### Tuning the strain normal to the plane of ZrN (rock salt) through the biaxial strain in the (001) plane

To find the biaxial strain in the (001) plane at which ZrN (rock salt) attains a strain normal to the plane of 0.9 %, within 0.2 %, we performed a series of MACE-MPA-0 calculations with MACE. Since runs are possible only at -3, -1.5, +1.5 and +3 %, the answer is restricted to these values.

An initial calculation at +1.5 % yields -0.8 %.
It is known that a crystal that is stretched in a plane usually gets thinner across it. As the current result was too low, this pointed to -3 % as the next setting, and the run there gave 1.9 %.
A straight line through the last two results reaches the target at about -1.3 %. The nearest available setting is -1.5 %, which gives 0.9 %.
The result is thus within the tolerance, and the search concluded after three runs in total.